Here is a search problem. For Mg2Pb (antifluorite), at which share of Pb replaced by Ge does the mean nearest-neighbour distance come to 2.8103 Å within 0.0070 Å? The runs use PBEsol in VASP. Keep in mind that results can be obtained for 0, 25, 50, 75 and 100 % only, so those are the settings we can check.

Run one is at 0 % and yields 2.9568 Å.

We began at one end of the range and got a value above the target. The search can only continue in one direction now. Trying 50 % gives 2.8247 Å.

Still short of the target after a step in the right direction. We try 100 %, further on, and get 2.7536 Å.

Since the target falls between the runs at 50 % and 100 %, the next setting is 75 %, in between. The result is 2.7916 Å.

Settings 50 % and 75 % sit next to each other and bracket the target of 2.8103 Å, but both results fall outside the tolerance. So there is no setting to report, only the closest one, 50 %, which gives 2.8247 Å. Interpolating linearly between the two gives an estimate of about 61 %.